We look for a mean nearest-neighbour distance of 1.7404 Å, within 0.0300 Å, among 11 crystals that contain nitrogen. Each candidate is calculated separately. The method is AM05, the program SIESTA. We start from the mean atomic mass, which is known for all candidates:

\begin{tabular}{lrr}
\hline
candidate & structure & mean atomic mass (u) \\
\hline
NbN & wurtzite & 53.46 \\
LaLuN2 & P4/mmm & 85.47 \\
LuSc2AlN4 & I-4m2 & 43.49 \\
Hf2CN & P4/mmm & 95.75 \\
Si3N4 & P6\_3/m & 20.04 \\
CaCN2 & R-3m & 20.03 \\
AlGa3As3N & Cm & 59.37 \\
GaCd3N & Pm-3m & 84.19 \\
YSc4N5 & I4/mmm & 33.88 \\
AlGa3In4N8 & Pm & 50.47 \\
ZrTi5N6 & C2/m & 34.55 \\
\hline
\end{tabular}

For crystals that contain nitrogen, earlier results link mean atomic mass and mean nearest-neighbour distance. Where the mean atomic mass is higher, the mean nearest-neighbour distance is mostly larger too. This helps us pick candidates.

We start with AlGa3In4N8. The result is 2.0034 Å. Too high. We need a lower mean atomic mass, so we take Si3N4 (20.04 u). It gives 1.7419 Å. This is the crystal we want. It took two runs to find it.